A target formation energy in crystals that contain zirconium

Out of 12 crystals that contain zirconium, we want the one with a formation energy of -1.4693 eV/atom, give or take 0.1000 eV/atom. Each candidate gets its own LDA run in VASP.

The table below shows the mean nearest-neighbour distance for each candidate. We have these from earlier calculations.

```
candidate                  mean nearest-neighbour distance (Å)
KLaZr2O6 (Pmm2)                                           2.17
ZrTiMo2N4 (Pmm2)                                          2.13
ZrHf2Ti2N5 (R3m)                                          2.17
SrZrO3 (cubic perovskite)                                 2.22
ZrTiSi4 (Amm2)                                            2.51
ZrPtGe2 (Pmma)                                            2.64
Zr2HfC2N (P3m1)                                           2.27
SrZrTiPbO6 (I-4)                                          2.09
ZrHfW2N2 (P4mm)                                           2.17
SrZr2PbO6 (Fm-3m)                                         2.22
Zr3HfO8 (Pmm2)                                            2.07
ZrSi (rock salt)                                          2.66
```

Here is a useful trend. Among crystals that contain zirconium, when the mean nearest-neighbour distance is larger, the formation energy is mostly higher too. Earlier results show this. We follow it.

Let's begin with Zr3HfO8. We get -3.9044 eV/atom. That's below the target. We go for a larger mean nearest-neighbour distance: ZrTiSi4, with 2.51 Å. Result: -0.7058 eV/atom. Above target. Next is Zr2HfC2N, whose mean nearest-neighbour distance is smaller, at 2.27 Å. We get -1.4136 eV/atom. Good. This is the crystal we wanted.